The aim here is to find at which biaxial strain in the (0001) plane the strain normal to the plane of WMo3Te7Se (P3m1) comes to -0.81 %, within 0.08 %. I answer this with rVV10 calculations in the unnamed code. Calculations can be carried out only at the following settings: -1.5, -0.75, +0.75 and +1.5 %.

I started the search at -0.75 %, which gave 0.43 %. It is known that a crystal that is stretched in a plane usually gets thinner across it. As my value so far was too high, I moved to +0.75 %, where the calculation gave -0.42 %. A linear estimate from the last two runs places the target near +1.44 %. I therefore ran at +1.5 %, the closest setting available, and obtained -0.82 %. With this value inside the tolerance, I stopped the search after three runs in total.

Below, each of the runs described above appears in the order in which I performed it.

| strain (%) | normal strain (%) |
|---|---|
| -0.75 | 0.43 |
| 0.75 | -0.42 |
| 1.5 | -0.82 |